Adjusting the biaxial strain in the (100) plane to reach a target volume per atom in ScAl3O6 (Cm)

For ScAl3O6 (Cm), a volume per atom of 10.53 Å³ is wanted, with a tolerance of 0.02 Å³. The biaxial strain in the (100) plane is changed from run to run, and the volume per atom is calculated each time with PBEsol in GPAW 26.7.0. It should be kept in mind that runs are possible at 0, +1.2, +2.4 and +3.6 % and at no other settings.

To begin with, a calculation is made at +1.2 %. It gives 10.47 Å³. A value that is too low has been obtained. As stretching a crystal usually gives it more volume, the next run is made at +2.4 %. This run yields 10.57 Å³. Settings +1.2 % and +2.4 % are neighbours, and their results enclose the target, 10.53 Å³. Neither of them is close enough, so the search ends without a match. The best result, 10.57 Å³, is given by +2.4 %. By linear interpolation, the target would be reached at about +1.9 %.